## Adjustment of the share of Hf replaced by Zr to reach a chosen lattice parameter a for Hf3AlN (Cmcm)

For Hf3AlN (Cmcm), we look for the share of Hf replaced by Zr giving a lattice parameter a of 3.3138 Å, accepting results within 0.0020 Å. The calculations use HSE06 in the unnamed plane-wave code. The workflow supports runs at the following settings only: 0, 33.3, 66.7, 83.3 and 100 %.

At 33.3 %, the initial run yields 3.3264 Å.
Since the value is too high and one run gives no sense of direction, 66.7 % is tried next. The result is 3.3409 Å.
A linear estimate from the last two results puts the target at roughly 4 %, so the next run is at 0 %. It gives 3.3126 Å.
This lies within the tolerance, so the search ends.